Crystals of space group P2/m screened for bulk modulus

Target: a bulk modulus of 38 GPa, within 2 GPa. Candidates: 11 crystals of space group P2/m. Method: PET-OMat-S+D3(BJ) in UPET 0.3.1, one candidate per run. Values of volume per atom for each candidate, from earlier calculations, are listed below.

| candidate | volume per atom (Å³) |
|---|---|
| NaLaMg4P4 | 21.500 |
| LiInBi8Te14 | 32.246 |
| ScAgCl4 | 24.621 |
| ScAgBr4 | 28.019 |
| FeSeS | 14.716 |
| CaCdI4 | 37.419 |
| Ga4TeSe2S | 25.174 |
| HfSnSe2S2 | 23.740 |
| ScAgI4 | 33.823 |
| NaLaMg4As4 | 23.308 |
| TaPBr8 | 28.843 |

Earlier results show that bulk moduli of crystals of space group P2/m mostly fall as their volumes per atom rise. The choice of candidates follows this. First run: Ga4TeSe2S, with a bulk modulus of 30 GPa. Too low. Moving to a smaller volume per atom, the next run is HfSnSe2S2 (volume per atom 23.740 Å³), with a result of 38 GPa. This meets the target of 38 GPa, so the search ends with this crystal after two runs.